### The band gap of crystals of three elements: selection of a crystal with the wanted value

From 8 crystals of three elements, a crystal with a band gap of 3.6 eV, within 0.1 eV, is to be found. Candidates are calculated singly with PBEsol in GPAW. For each candidate, the known mean atomic mass is given in the following table.

| candidate | mean atomic mass (u) |
|---|---|
| Ca2GeO4 (P-3m1) | 31.0 |
| WSn2O5 (C2/m) | 62.7 |
| ReWO6 (P4/mbm) | 58.3 |
| Ti2NbN3 (P-3m1) | 38.4 |
| SnSiO4 (I4_1md) | 35.1 |
| TiNbN2 (Pmm2) | 42.2 |
| MgCN2 (R-3m) | 16.1 |
| MnFe2Co (Cmmm) | 56.4 |

The choice is guided by a trend seen in earlier results for crystals of three elements: as the mean atomic mass rises, the band gap mostly falls. A band gap of 0.0 eV is obtained for ReWO6, the first candidate. This is too low, so a crystal with a lower mean atomic mass is taken next: Ca2GeO4, with 31.0 u. It gives 3.6 eV. This crystal is therefore the one that was sought, and the search ends.